The aim is to find the pressure at which the melting point of Ag (fcc) reaches 1564 K, within 30 K. This is determined by a series of PBEsol calculations in VASP 6.6.1. Melting points come from a machine-learned potential, with a correction to PBEsol. Within this study, a crystal can be evaluated at 0, 3, 6 and 9 GPa only.

The initial setting is 0 GPa. This gives 1210 K. The first run lay at the limit of the available settings, and its value is too low. Of the settings left, 6 GPa is taken next. The result is 1545 K. This value satisfies the tolerance, and the search therefore ends.